Among 14 crystals of space group R3, a crystal is sought whose minimum direct gap is 2.9 eV, within 0.2 eV. Each candidate is calculated in turn with PBE, using VASP. For each candidate, previous calculations provide the volume per atom, as shown below.

| candidate | volume per atom (Å³) |
|---|---|
| Al6AsP5 | 21.275 |
| YGa2BiO6 | 12.158 |
| ScBi3O6 | 15.703 |
| Ga6AsP5 | 21.283 |
| AlBi3O6 | 14.627 |
| TiAg2WO6 | 12.029 |
| KNaSb2O6 | 15.251 |
| LuY3O6 | 14.456 |
| Ru8Si7Ge | 13.444 |
| InB2P3 | 16.197 |
| Ag6MoSiO8 | 15.813 |
| KNaP2O6 | 11.486 |
| In6AsP5 | 26.937 |
| Ti2AgSbO6 | 13.694 |

The choice is guided by earlier results for crystals of space group R3: in these, a larger volume per atom mostly accompanies a smaller minimum direct gap. Starting with ScBi3O6, the result is 2.4 eV. This is too low, so a crystal with a smaller volume per atom is taken next: LuY3O6, whose volume per atom is 14.456 Å³. It gives 4.5 eV. A linear estimate places the target at a volume per atom of about 15.406 Å³. Among the remaining candidates, KNaSb2O6 is nearest with 15.251 Å³, and its result is 2.8 eV. The crystal therefore meets the requirement, and the search stops after three runs.